## A crystal with a chosen change in volume per atom from among point defects in crystals that contain lead

We search 8 point defects in crystals that contain lead for one with a change in volume per atom of -3.024 % (to within 0.200 %), calculating candidates one by one with GFN1-xTB in tblite 0.8.0.

For each candidate, the distance to the site's neighbours is already known from earlier calculations:

| candidate | crystal structure | defect | mean distance to neighbours (Å) |
|---|---|---|---|
| Si4PbC5 | P3m1 | 5% B | 2.0224 |
| PbSe | I4/mmm | 12.5% Au, +1% biaxial strain in the (001) plane | 3.0855 |
| Si3PbC4 | P3m1 | Ga-doped, cell of 32 atoms | 2.0732 |
| Si5PbC6 | P3m1 | Sb-doped, cell of 36 atoms | 2.2596 |
| CdPb3Te4 | R-3m | Cu-doped, cell of 32 atoms | 2.8966 |
| Si5PbN8 | R-3m | C-doped, cell of 28 atoms | 1.9916 |
| CdPb4Se5 | I4/mmm | 12.5% Al | 2.8907 |
| Si5Sn2Pb | Cm | Bi-doped, cell of 32 atoms | 2.7329 |

Among point defects in crystals that contain lead, a larger distance to the site's neighbours has mostly gone with a smaller change in volume per atom in earlier results. We use this to pick candidates.

We start with Sb-doped Si5PbC6, which gives 1.599 %. The value is above the target. The next candidate should have a larger distance to the site's neighbours. PbSe with 12.5% Au has 3.0855 Å, and it gives -3.069 %. The search ends here, since this crystal is the one that matches -3.024 %.